For CsO2 (I4/mmm), the task is to tune the biaxial strain in the (001) plane until the minimum optical phonon frequency is 155 cm⁻¹, within 2 cm⁻¹. Each setting is calculated with r2SCAN in the unnamed plane-wave code. We can run the calculation at -2, -1, 0, +1 and +2 %, but not at settings between these values.

The search begins at 0 %, with a result of 134 cm⁻¹. Too low, and with one run we do not know in which direction to change the setting. The second run, at +2 %, gives 115 cm⁻¹.

Drawing a straight line through the last two results puts the target at roughly -2.2 %. The next run was therefore at -2 %, the nearest available setting, and gives 154 cm⁻¹. The value is within the tolerance, and we stopped the search at this point, after three runs in total.

The following table gives every run from this report, listed in the order in which it was done.

```
strain (%)	min. optical phonon at Γ (cm⁻¹)
0	134
2	115
-2	154
```